Screening of crystals of space group I-4m2 that contain phosphorus for a prescribed minimum optical phonon frequency

Target: minimum optical phonon frequency of 56.4 cm⁻¹, tolerance 4.0 cm⁻¹. Candidates: 11 crystals of space group I-4m2 that contain phosphorus. Method: r2SCAN. Program: VASP. Calculations are made one candidate at a time.

The mean nearest-neighbour distance of each candidate, known from earlier calculations, is listed below.

| candidate | mean nearest-neighbour distance (Å) |
|---|---|
| AlIn4P5 | 2.50 |
| GaB2PN2 | 1.78 |
| Ga3Sb2P | 2.53 |
| GaIn2P3 | 2.47 |
| GaIn2Sb2P | 2.63 |
| Al3P2N | 2.16 |
| In3Sb2P | 2.72 |
| AlIn2SbP2 | 2.53 |
| Al3AsP2 | 2.39 |
| Al2InP3 | 2.40 |
| Al2GaAs2P | 2.42 |

Among crystals of space group I-4m2 that contain phosphorus, a larger mean nearest-neighbour distance has mostly gone with a lower minimum optical phonon frequency in earlier results. The next candidate is chosen on this basis.

1. For GaIn2Sb2P, the first crystal calculated, the minimum optical phonon frequency comes out as 46.3 cm⁻¹.
2. To raise the result, AlIn2SbP2 is chosen, whose mean nearest-neighbour distance is smaller (2.53 Å). Its value is 48.3 cm⁻¹.
3. Assuming a linear relation between the last two points gives 2.12 Å. The remaining candidate closest to this in mean nearest-neighbour distance is Al3P2N (2.16 Å). Its value is 141.2 cm⁻¹.
4. Joining the last two results by a straight line gives a mean nearest-neighbour distance of about 2.50 Å for the target. The closest candidate left is AlIn4P5, at 2.50 Å, which yields 57.2 cm⁻¹.

With 57.2 cm⁻¹, AlIn4P5 fulfils the condition, and the search ends after four runs.